Finding a crystal with a chosen formation energy among crystals that contain aluminium

We look for a crystal among 15 crystals that contain aluminium whose formation energy is -0.5393 eV/atom, to within 0.1000 eV/atom. Each candidate is calculated in turn with LDA, using VASP 6.6.1. Earlier calculations provide the volume per atom for every candidate, as summarised below.

```
candidate           volume per atom (Å³)
AlCo6Mo (P4/mmm)                    10.6
Al2O3 (C2/m)                         9.2
Al3Ag5 (C2)                         15.6
Hf2Al3Ni (R-3m)                     15.5
Ga3AlAs4 (Cm)                       22.2
LiAlPbAs2 (Pmmm)                    24.3
Al5InPN5 (P3m1)                     12.3
La2AlRuO6 (Fm-3m)                   11.1
NbAlCo2 (P4/mmm)                    12.1
CaHfAl2O6 (R32)                      9.5
ScAl3N4 (Pm-3m)                      9.0
Al2Ga3As5 (Cm)                      22.3
AlPbTe3 (P-31m)                     30.2
ScAl2InN4 (Pmmm)                    10.1
Al3Rh (Cu3Au type)                  13.9
```

The choice of candidates is guided by earlier results for crystals that contain aluminium, in which a larger volume per atom mostly came with a higher formation energy.

For Al3Ag5, the first crystal calculated, the result is -0.0885 eV/atom.

The result lies above the target. We therefore move to a smaller volume per atom and calculate Al3Rh (13.9 Å³), which yields -0.5003 eV/atom.

This crystal therefore meets the requirement, which completes the search.